We searched among 15 crystals that contain tungsten for one with a density of states near the Fermi level of 0.90 states/eV per atom, within 0.03 states/eV per atom, calculating the density of states near the Fermi level of one candidate at a time with PBEsol in GPAW.

Earlier calculations had given the volume per atom for every candidate. These values are collected in the following table.

```
candidate   structure  volume per atom (Å³)
ZrHfNb2W2        Imm2                  18.6
WN                 Cm                  10.8
TaWMo2C4        P-6m2                  12.1
VWSi3Ge          P4mm                  13.4
Ta3WSi2Ge2         Pm                  15.8
TiAlWMo          P4mm                  15.5
TaWC2          P4/mmm                  10.6
NbWAs2P2           Cm                  16.2
ZrW2MoN4         P3m1                  10.3
TaWSi2           R-3m                  16.1
WMoB8            C2/m                   8.4
Ru2W           I4/mmm                  14.6
CoNiIrW          Pmmm                  12.5
NiW              Pmm2                  13.1
TaWO4            Cmmm                  11.3
```

Among crystals that contain tungsten, earlier results showed that the density of states near the Fermi level was mostly higher where the volume per atom was larger. The search followed this trend. We began with TaWC2 and obtained 0.39 states/eV per atom. Since the value was below the target, the search moved to a larger volume per atom with Ru2W, at 14.6 Å³, which gave 1.65 states/eV per atom. A straight line through the last two results put the target at a volume per atom of about 12.2 Å³. Of the remaining candidates, TaWMo2C4 came nearest, at 12.1 Å³, and gave 0.30 states/eV per atom. From the last two results, a linear estimate gave a volume per atom of about 13.2 Å³. Of those not yet calculated, NiW was nearest at 13.1 Å³. It gave 0.90 states/eV per atom. This crystal met the target within the tolerance, and the search ended after four runs.